We set out to find which biaxial strain in the (0001) plane gives AlNi (R-3m) a volume per atom of 13.00 Å³, within 0.04 Å³, by calculating with PBEsol in VASP 6.6.1. The choice is limited, as the calculations can be carried out only at 0, +1.5, +3 and +4.5 %.

A first calculation at 0 % comes out at 12.19 Å³.

At this point the value is too low. It is well established that stretching a crystal usually gives it more volume, so +3 % is the sensible next step. It gives 12.74 Å³.

A linear estimate from the last two runs points to roughly +4.4 %, so the next run is at +4.5 %, the nearest available, giving 13.00 Å³.

The result is within the tolerance, so the search finishes after three runs.